Question: at what pressure does the mean nearest-neighbour distance of TiCu2PbO4 (I-4m2) reach 2.0753 Å, within 0.0030 Å? I answered this with PBEsol calculations in VASP 6.6.1. Only 0, 5, 10 and 20 GPa can be run, and nothing in between.

Starting at 20 GPa gives 2.0091 Å. The last value is too low, and pressure usually brings the atoms closer together. The next setting is therefore 5 GPa, with a result of 2.0538 Å.

A straight line through the last two runs hits the target at about -2.2 GPa. The nearest available setting is 0 GPa, which gives 2.0747 Å. This meets the target within the tolerance. Total: three runs.

Below is the complete record of runs, in chronological order.

<table>
<tr><th>pressure (GPa)</th><th>mean nearest-neighbour distance (Å)</th></tr>
<tr><td>20</td><td>2.0091</td></tr>
<tr><td>5</td><td>2.0538</td></tr>
<tr><td>0</td><td>2.0747</td></tr>
</table>